This entry determines, by calculations with PBE in VASP 6.6.1, the strain along [1-100] under uniaxial stress that brings the uniaxial stress of Ba2SrTi3O9 (P3m1) to -3.78 GPa within 0.30 GPa. Results can be obtained at -2, -1, +1 and +2 % and at no other setting.

The initial run is made at +2 % and gives 1.35 GPa. Given that more stretching needs more tensile stress, a value that is too high points towards -1 %. The run at that setting gives -1.46 GPa. The change was in the right direction but too small, and -2 %, further along, is tried next, giving -3.92 GPa. This falls within the tolerance of the target, so the search ends.